**Targeting a given minimum direct gap within crystals that contain magnesium**

Calculations with HSE03 in the unnamed plane-wave code were performed for one candidate at a time, to identify which of 12 crystals that contain magnesium has a minimum direct gap of 2.494 eV within 0.200 eV. The calculations used crystal structures that had been relaxed with PBEsol. Each candidate is listed below with its mean atomic mass, which was available before the search.

```
candidate   structure  mean atomic mass (u)
Mg2HfSiO6          R3                 35.12
Mg7ZnS8          Cmmm                 30.75
Mg3Zn2GeO6       P3m1                 31.02
MgZnGeO3         P3m1                 35.05
MgZn7O8          P3m1                 38.12
MgO          wurtzite                 20.15
Ca3MgO4        P4/mmm                 26.07
Mg5Cd2O7         C2/m                 32.74
MgCd4O5            Cm                 55.39
MgZnBi4O12         Pm                 62.09
Mg3ZnO4         Pm-3m                 25.29
Mg3ZnO4          Cmmm                 25.29
```

Among crystals that contain magnesium, a higher mean atomic mass has mostly gone with a smaller minimum direct gap in earlier results, and the selection was made accordingly.

First, Mg5Cd2O7 was calculated. The result is 3.825 eV.

The result is too high. The next candidate, MgZn7O8, has a higher mean atomic mass (38.12 u) and gives 2.462 eV.

With this result within the tolerance, the search is complete. It required two runs.